This section determines the biaxial strain in the (010) plane at which the mean nearest-neighbour distance of Pd2SiGe (P2_1/m) reaches 2.459 Å, within 0.001 Å. The question is answered by calculations with PBEsol in VASP 6.6.1. For this purpose, computations are limited to the values 0, +0.75, +1.5 and +2.25 %.

The starting point is 0 %, which gives 2.450 Å.

The result so far is too low. The relation that stretching a crystal usually moves its atoms apart determines the side on which the search continues, and the calculation at +1.5 % yields 2.459 Å. This value lies within the tolerance, and the search concludes.